Worked exercise: screening crystals that contain tin for a given minimum direct gap

The target was a minimum direct gap of 0.807 eV, with a tolerance of 0.030 eV, and the candidates were 12 crystals that contain tin. Each run used PBE+D3(BJ) in VASP and covered a single candidate. Each candidate's mean nearest-neighbour distance had been calculated earlier. The values were as follows.

| candidate | structure | mean nearest-neighbour distance (Å) |
|---|---|---|
| Pt2SnS6 | P-31m | 2.41 |
| Zn2CdSnO4 | Imm2 | 2.07 |
| SnS2 | I-42d | 2.42 |
| GeSnF8 | C2/m | 1.87 |
| SnO2 | P4_2/mnm | 2.08 |
| ZnSnS3 | P3m1 | 2.45 |
| Mo3SnSe2S6 | P3m1 | 2.47 |
| SnO2 | P6_3mc | 2.12 |
| HfSn3Se4S4 | Pm | 2.62 |
| ZnSnTeSe | R3m | 2.65 |
| CdSnO2 | Cm | 2.14 |
| HfSn3S8 | C2/m | 2.56 |

Among crystals that contain tin, earlier results showed that the minimum direct gap was mostly smaller where the mean nearest-neighbour distance was larger. The search followed this trend.

Starting with ZnSnTeSe, we found a minimum direct gap of 0.741 eV. Since the value was below the target, the search moved to a smaller mean nearest-neighbour distance with HfSn3Se4S4, at 2.62 Å, which gave 0.771 eV. The value lay below the target, so the search moved to a smaller mean nearest-neighbour distance. For Mo3SnSe2S6, with 2.47 Å, the calculation gave 0.779 eV. This crystal met the target within the tolerance, and the search ended after three runs.